Finding the biaxial strain in the (0001) plane at which Bi2TeSe (P3m1) has the required mean nearest-neighbour distance

Calculations with PBE+D3(BJ) in VASP serve to determine the biaxial strain in the (0001) plane at which Bi2TeSe (P3m1) reaches a mean nearest-neighbour distance of 3.0268 Å, within 0.0010 Å. The accessible settings are limited to -1, 0, +1 and +2 %, and no intermediate values can be run.

The search starts at 0 %, which gives 3.0178 Å. Physically, stretching a crystal usually moves its atoms apart. The value so far being too low, the next run uses +2 % and produces 3.0355 Å. The last two runs, joined by a straight line, put the target near +1.0 %. +1 % is the closest available setting and gives 3.0267 Å. This is within the tolerance of the target, and the search ends.